The target is a mean nearest-neighbour distance of 2.354 Å for CuRh2Se4 (spinel), within 0.007 Å. The setting to vary is the pressure. Each run uses PBEsol in VASP. We can run the calculation at 0, 5, 10, 15 and 20 GPa only.

The first run is at 0 GPa. It gives 2.403 Å.

The result is too high. Recall that pressure usually brings the atoms closer together. We therefore try 5 GPa and get 2.358 Å. This is within the tolerance of the target value. We stop here after two runs.